### Picking from crystals that contain aluminium by band gap

Search among 13 crystals that contain aluminium for a band gap of 1.146 eV, tolerance 0.100 eV. Each candidate run separately with TPSS in VASP 6.6.1.

Known mean atomic mass for each candidate:

| candidate | structure | mean atomic mass (u) |
|---|---|---|
| Al5InN6 | P3m1 | 27.81 |
| AlInAsP | Pmm2 | 61.92 |
| Al3Ga2InN6 | Pm | 34.94 |
| AlGa2SbAs2 | I-4m2 | 73.01 |
| ScAl3O6 | Cm | 22.19 |
| AlBiO3 | R3m | 56.79 |
| HfAl3 | I4/mmm | 64.86 |
| Al2GaInSb4 | Amm2 | 90.69 |
| NbAlC2 | P4/mmm | 35.98 |
| Al3BN4 | P-43m | 18.47 |
| Al2Ga3InP6 | P3m1 | 46.98 |
| AlInAs2 | R3m | 72.91 |
| ScAlO3 | R3m | 23.99 |

We pick using a trend seen before in crystals that contain aluminium. Those with a higher mean atomic mass mostly have a smaller band gap. The trend is not assumed beyond crystals that contain aluminium. ScAl3O6 first. Result: 4.272 eV. Too high. Next comes AlGa2SbAs2, whose mean atomic mass is higher at 73.01 u. Its result is 0.356 eV. Linear estimate: mean atomic mass near 62.76 u. Nearest remaining candidate is AlInAsP, at 61.92 u. Got 1.125 eV. This is the one. We stop here.